I sought, among 11 crystals of space group P-3, a crystal with a band gap of 3.37 eV within 0.20 eV. The band gap was computed with PBEsol in VASP, one candidate at a time. From earlier calculations, the formation energy of each candidate is already known. I list these values in the following table.

| candidate | formation energy (eV/atom) |
|---|---|
| K2TiSb2S6 | -0.9072 |
| Cs2Sn2Pb2O7 | -1.4805 |
| Mg4Ta2O9 | -2.7379 |
| K2ZrSb2S6 | -0.9864 |
| Ba3Si6N2O12 | -2.7958 |
| BaLi2MgP2O8 | -2.7274 |
| SrAl2Ge2O8 | -2.5335 |
| KNa3Te2O6 | -1.5057 |
| K3NaTe2O6 | -1.5427 |
| K2HfSb2S6 | -0.9912 |
| Tl2SnAs2S6 | -0.3114 |

Among crystals of space group P-3, a higher formation energy has mostly gone together with a smaller band gap in earlier results, and I let this guide my choice. A first calculation, for SrAl2Ge2O8, gives 3.79 eV. The result is above the target. Moving to a higher formation energy, I took K3NaTe2O6, at -1.5427 eV/atom, which gives 3.46 eV. With this, I have found the crystal sought. The search took two runs.